# Maximum zone-centre phonon frequency without LO shift across crystals that contain sodium and choice of a crystal with the wanted value

Here the question is which of 13 crystals that contain sodium reaches a maximum zone-centre phonon frequency without LO shift of 241 cm⁻¹ within 9 cm⁻¹, answered by calculating one candidate at a time with PET-OMAD-S in UPET.

Earlier calculations provide the volume per atom of each candidate, as given in the table below.

```
candidate            volume per atom (Å³)
NaScSe2 (R-3m)                      22.46
NaInSe2 (I4/mcm)                    24.62
NaPt2S3 (R-3m)                      20.20
NaGaS2 (I-42d)                      22.56
Na2O (antifluorite)                 14.17
Na2HgO2 (I4/mmm)                    15.44
Na2Pd3Se4 (Fddd)                    22.06
NaAgCl2 (Amm2)                      22.03
NaAlSi (P4/nmm)                     20.55
NaBiO2 (C2/c)                       15.25
BaNaAs (P-6m2)                      30.17
Na6ZnGe2 (C2/m)                     24.76
Cs2NaInI6 (P4/mmm)                  43.74
```

Earlier results for crystals that contain sodium show that those with a larger volume per atom mostly have a lower maximum zone-centre phonon frequency without LO shift. This trend guided the choice of candidates.

The first candidate is NaPt2S3, with a calculated maximum zone-centre phonon frequency without LO shift of 349 cm⁻¹.

Too high. A crystal with a larger volume per atom is chosen, Na6ZnGe2 (24.76 Å³), and gives 264 cm⁻¹.

The value lies above the target. The search therefore moves to BaNaAs, whose volume per atom of 30.17 Å³ is larger, and obtains 235 cm⁻¹.

This matches 241 cm⁻¹ within the tolerance, and the search ends with this crystal.